Target: effective electron mass of 1.08 mₑ ± 0.05 mₑ among 13 crystals that contain yttrium. Candidates are calculated one by one with LDA in FLEUR. Geometry relaxation was done separately, with PBEsol. The table lists the band gap of each candidate, taken from earlier calculations.

```
candidate  structure  band gap (eV)
YGaO3            R3c          3.756
LiYO2       P6_3/mmc          3.325
YAl2GaN4       P-42m          1.860
YAlO3           R-3c          5.029
La2LuYO6          Pm          3.853
LuYO3           P3m1          4.130
LuYO3         P2_1/m          4.077
YGa2N3          Immm          0.946
Y2In3N5         R-3m          1.206
LaYBr6           P-6          3.029
Y2Se2O          Pnma          1.552
Y2Ga3N5         R-3m          1.188
YScGa2N4        R-3m          0.595
```

For crystals that contain yttrium, earlier results link band gap and effective electron mass: where the band gap is larger, the effective electron mass is mostly larger as well. This sets the order of the search. The search starts at Y2In3N5, which gives an effective electron mass of 0.16 mₑ. Too low. LuYO3 (P2_1/m), whose band gap is 4.077 eV, is larger in band gap and gives 0.84 mₑ. Below target. Next is YAlO3, with a larger band gap of 5.029 eV: 1.05 mₑ. Result for YAlO3: 1.05 mₑ, which meets the target.